The question here is which of 11 crystals that contain aluminium has a band gap of 3.013 eV, within 0.100 eV. The band gap is calculated one candidate at a time with r2SCAN in GPAW. The crystal structures used here had been relaxed beforehand with PBE.

Each candidate's mean atomic mass, which is known beforehand, is given below.

| candidate | mean atomic mass (u) |
|---|---|
| GaAlN2 (Pm) | 31.18 |
| Al2CoCu (Cmme) | 44.11 |
| AlIn2BiP2 (P3m1) | 87.92 |
| TaAl2Pt (I4/mmm) | 107.50 |
| Al3BN4 (Cm) | 18.47 |
| Al2GaNi4Ge (P4/mmm) | 53.89 |
| GaAlN2 (F-43m) | 31.18 |
| AlIn3Sb4 (Pmm2) | 107.31 |
| Al4Ni3Pt (R3) | 59.89 |
| Al3Ga3Sb2As4 (Pm) | 69.44 |
| AlInO3 (R32) | 37.96 |

Among crystals that contain aluminium, a higher mean atomic mass has mostly gone together with a smaller band gap in earlier results. The search uses this as a guide.

Starting with TaAl2Pt, we obtain a band gap of 0.000 eV.

To bring the value up, we go to a lower mean atomic mass. The candidate Al4Ni3Pt, at 59.89 u, gives 0.000 eV.

That is below the target, so we choose GaAlN2 (Pm), whose mean atomic mass of 31.18 u is lower. It gives 3.409 eV.

To bring the value down, we go to a higher mean atomic mass. The candidate Al2CoCu, at 44.11 u, gives 0.000 eV.

This is too low, so a crystal with a lower mean atomic mass is next: AlInO3, whose mean atomic mass is 37.96 u. It gives 2.962 eV.

This crystal is the one sought, and the search ends with five runs in total.